# Selecting crystals that contain iodine by band gap

The band gap of 15 crystals that contain iodine is calculated one by one with PBEsol in the unnamed code until one comes to 4.11 eV within 0.20 eV. Earlier calculations provide the formation energy for all candidates, as shown here.

```
candidate	structure	formation energy (eV/atom)
ScI3O9	P6_3	-1.08
PtI2	P2_1/c	-0.35
In4PIO4	C2/m	-0.98
Cs3Rb3IBr2Cl3	Cmm2	-1.88
Cs3KI2Cl2	I4/mmm	-1.79
Zn2SbI	P-6m2	-0.07
PdPtI4	Pc	-0.40
Bi2IBrO2	Pmn2_1	-1.08
LiCuIBr	P3m1	-0.93
Bi4AsIO4	C2/m	-0.91
KTlPb2I6	P4/mmm	-0.83
Na3I2Br	P-6m2	-1.47
SnPI	Cm	-0.08
FeAsI	Pmn2_1	-0.12
CsKPb2I6	P4/mmm	-1.10
```

Earlier results for crystals that contain iodine show that those with a higher formation energy mostly have a smaller band gap. This trend guides the choice of candidates, and it applies only to crystals that contain iodine. Starting with KTlPb2I6, the calculated band gap is 1.30 eV. The result falls short of the target. Next is Cs3Rb3IBr2Cl3, whose formation energy is lower at -1.88 eV/atom, and it gives 4.11 eV. This matches the target of 4.11 eV within the tolerance, so the crystal is the one looked for.